We want the biaxial strain in the (001) plane at which PdPtSi (half-Heusler) has a density of 12.013 g/cm³, within 0.020 g/cm³. To find it, runs are made with PET-MAD-S 1.6 in UPET 0.3.1. Runs are possible at -1.5, 0, +1.5 and +3 % and at no other settings.

We begin at 0 %, which gives 11.917 g/cm³.
As things stand the result is too low. We know that stretching a crystal usually lowers its density, and this points towards -1.5 %. That setting gives 12.012 g/cm³.
Since this is close enough to 12.013 g/cm³, the search ends at this point.